At which strain along [001] under uniaxial stress does the minimum direct gap of Si4Ge5Sn (I-4) equal 0.91 eV, within 0.01 eV? Calculations with GFN1-xTB in tblite settle it. Settings are fixed in advance. They are -1.6, -0.8, 0, +0.8 and +1.6 %, and runs are possible at these only.

At +0.8 %, the first calculation gives 0.87 eV. Too low so far. To find the direction, the next run is at 0 %. The result is 0.91 eV. This is within the tolerance. The search ends.